**Crystals that contain germanium: a search by band gap**

Which of 11 crystals that contain germanium has a band gap of 0.55 eV, within 0.08 eV? The band gap is calculated for one candidate at a time, with LDA in SIESTA. The crystal structures were relaxed beforehand with a different method, PBEsol. Each candidate's mean atomic mass is known in advance. It is given below.

```json
[
  {"candidate": "SiGeO4", "structure": "Immm", "mean atomic mass (u)": 27.5},
  {"candidate": "HfGeN2", "structure": "P-6m2", "mean atomic mass (u)": 69.8},
  {"candidate": "Si2GeC", "structure": "R3m", "mean atomic mass (u)": 35.2},
  {"candidate": "GeSn2N4", "structure": "P2_1/m", "mean atomic mass (u)": 52.3},
  {"candidate": "Ge7SnPb4", "structure": "P3m1", "mean atomic mass (u)": 121.3},
  {"candidate": "Hf2Si3GeN8", "structure": "Cm", "mean atomic mass (u)": 44.7},
  {"candidate": "Zr3GeO8", "structure": "R-3m", "mean atomic mass (u)": 39.5},
  {"candidate": "Mn2CoIrGe2", "structure": "P-6m2", "mean atomic mass (u)": 84.4},
  {"candidate": "Si4Ge7Sn", "structure": "P3m1", "mean atomic mass (u)": 61.6},
  {"candidate": "SiGe5N8", "structure": "R-3m", "mean atomic mass (u)": 35.9},
  {"candidate": "SiGeSn2O8", "structure": "Cmmm", "mean atomic mass (u)": 38.8}
]
```

The rule for crystals that contain germanium is simple. A higher mean atomic mass mostly comes with a smaller band gap. So mean atomic mass guides the search.

First candidate: Si4Ge7Sn. Result: 0.00 eV. This is too low, so we need a lower mean atomic mass. GeSn2N4 has 52.3 u. Its result is 0.59 eV. This crystal fits. The search stops here.